The target is a band gap of 0.700 eV for Al2Ga2Se3S (P3m1), with a tolerance of 0.020 eV. The pressure is varied between runs, each calculated with PBEsol+D3 in SIESTA. At settings other than 0, 1, 2, 3 and 4 GPa, no runs could be done.

A first run is made at 0 GPa. It gives 0.886 eV. The value from the first run is too high, and that run used the extreme setting. Accordingly, the search continues on the one remaining side with 1 GPa, which gives 0.779 eV. By a linear estimate based on the last two runs, the target lies at about 1.7 GPa. The next run is therefore at 2 GPa, with the result 0.695 eV. The result therefore agrees with the target of 0.700 eV within the tolerance, and no further run is needed.

Each of the runs discussed above appears in the table below, in order of execution.

```
pressure (GPa)  band gap (eV)
0                       0.886
1                       0.779
2                       0.695
```